Locating a target value of lattice parameter a among crystals of space group Aem2 that contain arsenic

Which of 8 crystals of space group Aem2 that contain arsenic has a lattice parameter a of 8.5149 Å within 0.0100 Å? To answer this, candidates were calculated one after another using r2SCAN as implemented in VASP.

The candidates and their known mean atomic mass are as follows.

| candidate | mean atomic mass (u) |
|---|---|
| MgGa2SiAs4 | 61.4 |
| CdSnAs2 | 95.2 |
| GaInAs2 | 83.6 |
| CdSiAs2 | 72.6 |
| Cd2SiSnAs4 | 83.9 |
| Cd2GeSnAs4 | 89.5 |
| MgZnSn2As4 | 78.3 |
| CdPbAs2 | 117.4 |

For crystals of space group Aem2 that contain arsenic, earlier calculations indicate that the lattice parameter a is mostly larger where the mean atomic mass is higher. This relation informed the order in which candidates were examined.

The calculation for Cd2GeSnAs4, the first candidate, gives 8.5342 Å.

Being above the target, this result points to a lower mean atomic mass. Cd2SiSnAs4, with 83.9 u, was therefore calculated next and gives 8.5160 Å.

The search thus ends with this crystal, whose value agrees with the target of 8.5149 Å within the tolerance.